The question here is simple: which share of Rb replaced by K gives Rb2Pd3Te4 (Fddd) a lattice parameter a of 6.910 Å, to within 0.002 Å? We answer it step by step with PBE calculations in VASP. Only the following settings are available for the runs: 0, 25, 50, 75 and 100 %.

Starting at 75 %, we obtain 6.876 Å. We are below the target, and we cannot tell from one result which way to go. A run at 50 % gives 6.884 Å. Since the last step did not go far enough, we carry on in the same direction to 0 % and obtain 6.909 Å. That is close enough to the target of 6.910 Å, and we can stop.